At which biaxial strain in the (001) plane does the band gap of Si (diamond) reach 0.323 eV, to within 0.010 eV? Calculations with PW91 in FLEUR answer this. The structures used here were relaxed in advance at the PBEsol level. The choice is restricted to -2.25, -1.5, -0.75 and 0 %.

The search begins at 0 %, which gives 0.595 eV.

The first run used the setting at one end of the range, and its value was too high. Only settings on one side remain, so −0.75 % is next. It gives 0.508 eV.

A straight line through the last two runs reaches the target at about −2.34 %. The nearest available setting, −2.25 %, gives 0.326 eV.

That is within the tolerance, so the search ends here.

Summary of every run, earliest first.

```
strain (%)  band gap (eV)
0                   0.595
−0.75               0.508
−2.25               0.326
```